Which of 9 crystals that contain sulfur has a minimum optical phonon frequency of 21 cm⁻¹, within 2 cm⁻¹? The minimum optical phonon frequency is calculated for one candidate at a time. The calculations use PET-OMAD-S in UPET 0.3.1.

Each candidate comes with a known mean atomic mass. The values are listed here.

```
candidate	mean atomic mass (u)
Hg2SeS (P-4m2)	128.1
Ca5Se4S (Immm)	54.8
ZrZnCu2S4 (I-42m)	51.5
MgAg2SnS4 (I-42m)	60.9
Sn4TeS3 (R-3m)	87.3
ZnHgS2 (Cm)	82.5
Ca2MgS3 (P-3m1)	33.4
Zn4BeS5 (I-4m2)	43.1
Mg3Zn3Se5S (P3m1)	58.0
```

For crystals that contain sulfur, earlier results link two properties. When the mean atomic mass is higher, the minimum optical phonon frequency is mostly lower. The search follows this trend.

First comes Hg2SeS. Its result is 18 cm⁻¹. The result is below the target. A crystal with a lower mean atomic mass is needed. ZnHgS2 has a mean atomic mass of 82.5 u, and it gives 22 cm⁻¹. That is close enough to 21 cm⁻¹. So this crystal is the answer. It took two runs.